## Setting the mean nearest-neighbour distance of W2SiGeO8 (Pmmm) by adjustment of the shear strain between [001] and [100]

Calculations with GPAW 26.7.0, using PBE, are employed to determine the shear strain between [001] and [100] at which the mean nearest-neighbour distance of W2SiGeO8 (Pmmm) equals 1.8881 Å to within 0.0004 Å. Calculations are, however, available only at 0, +2.25, +4.5 and +6.75 %, so the answer must be drawn from these settings alone.

At 0 %, the calculation yields 1.8966 Å. +4.5 % is taken next, because the first run, made at the outermost setting, returned a value that was too high and so left only one direction open. The value at +4.5 % is 1.8905 Å. On a linear estimate, the target should be met at approximately +6.3 %. The closest setting on offer is +6.75 %, and there the result is 1.8883 Å. As this is within the tolerance of the target, the search is complete, having required three runs in all.